## Adjusting strain along [111] under uniaxial stress to reach a target density in VFeCoGe (F-43m)

For VFeCoGe (F-43m), the strain along [111] under uniaxial stress is varied until the density comes to 8.334 g/cm³ within 0.004 g/cm³, with each run calculated by PBE in GPAW 26.7.0. At present, the calculations can be carried out at -2.25, -1.5, -0.75 and 0 % only.

The search begins at −0.75 %, which gives 8.307 g/cm³.

At present the value is too low. Physics tells us that stretching a crystal usually lowers its density, so −1.5 % comes next. Its result is 8.335 g/cm³. That is close enough to 8.334 g/cm³, and the search stops after two runs.